The lattice parameter a of AlGa2InSb4 (Pmm2) depends on the pressure. We look for the setting that gives 4.258 Å, within 0.007 Å. Each run uses PBEsol in the unnamed code. Only a fixed set of settings is available: 0, 2, 4 and 6 GPa.

The search starts at 0 GPa, with a result of 4.401 Å. Our current result is too high. Because pressure usually shortens the lattice parameters, we choose 4 GPa next. That run gives 4.301 Å. Fit a straight line to the last two points. It predicts the target at about 5.7 GPa. At 6 GPa, the nearest setting, we obtain 4.261 Å. This is close enough. We end the search here.